## Crystals that contain selenium screened by minimum direct gap

Starting from 14 crystals that contain selenium, candidates were calculated one by one with HSE06 in VASP to find one with a minimum direct gap of 1.468 eV, within 0.100 eV. The structures used here had first been relaxed with r2SCAN.

The mean atomic mass of every candidate was already known and is listed below.

| candidate | structure | mean atomic mass (u) |
|---|---|---|
| ZnSn4Se5 | I4/mmm | 93.5 |
| ZrZnCu2Se4 | I-42m | 74.9 |
| Ge5Te4Se | I4/mmm | 95.3 |
| In2CuAsSe2 | I-4m2 | 87.7 |
| ScZn2Se3F | P-6m2 | 61.7 |
| Ga2TeSe2 | P1 | 85.0 |
| MgZn2Se3 | P-3m1 | 65.3 |
| Cd4Hg2Te4SeS | C2 | 122.7 |
| CdSe | zinc blende | 95.7 |
| Mg3SeS2 | Cm | 36.0 |
| Zn4BeSe5 | I-4 | 66.5 |
| Cd2HgSe3 | P3m1 | 110.4 |
| Mg2SeS | R-3m | 39.9 |
| HfSe2 | I-42d | 112.1 |

For crystals that contain selenium, earlier results indicated that the minimum direct gap is mostly smaller where the mean atomic mass is higher. This was used to pick candidates.

The first calculation, for Zn4BeSe5, gave a minimum direct gap of 2.887 eV. Since the value was too high, CdSe was calculated next, as its mean atomic mass of 95.7 u was higher. The result was 1.503 eV. This crystal satisfied the target within the tolerance, and no further candidates were checked.